Determination of the thickness of a film with (100) faces at which GeO2 (rutile) attains a prescribed mean nearest-neighbour distance

The thickness of a film with (100) faces at which the mean nearest-neighbour distance of GeO2 (rutile) attains 1.8695 Å, to within 0.0006 Å, is to be determined. For this purpose, calculations are carried out with MACE-MPA-0 using MACE. The settings open to calculation are restricted to 6.6, 8.9, 11.1 and 13.3 Å.

The search is begun at 8.9 Å, where 1.8729 Å is obtained. The result lies above the target, and one run does not indicate the direction of change. A second run is therefore made at 13.3 Å, giving 1.8817 Å. The value moved away from the target. A run on the other side, at 6.6 Å, follows and yields 1.8691 Å. With this result the target of 1.8695 Å is reached within the tolerance, and the search is ended.